Search over the pressure for a target band gap in Ti2Cd2P3Cl3 (C2/m)

For Ti2Cd2P3Cl3 (C2/m), the pressure required for a band gap of 1.516 eV within 0.020 eV is located by successive PBEsol0 runs in the unnamed code. The calculations used structures relaxed at the PBE+D3(BJ) level. Calculations are available only at the following settings: 0, 1.5, 3, 4.5 and 6 GPa.

The first setting, 1.5 GPa, yields 1.403 eV. Too low. To determine the trend, a second run is made at 0 GPa, yielding 1.504 eV. As this is within tolerance of the target value, no further runs are needed.